At which biaxial strain in the (0001) plane does the minimum direct gap of WS2 (P6_3/mmc) reach 2.229 eV, within 0.040 eV? We answer this with calculations using GFN1-xTB in tblite 0.8.0. Runs are available at -3, -1.5, 0, +1.5 and +3 % and at no other settings.

We start at +3 % and get 1.692 eV.

The value from the first run, made at the end of the range, is too low. The remaining settings all lie on one side, so 0 % comes next. It yields 2.152 eV.

That was a step the right way but too small. Going on to -1.5 % gives 2.362 eV.

None of the available settings gives a result within the tolerance. The target of 2.229 eV falls between the results for -1.5 % and 0 %, which are neighbours. The closest is 0 %, with 2.152 eV. Linear interpolation between the two results suggests the target would be met at about -0.5 %.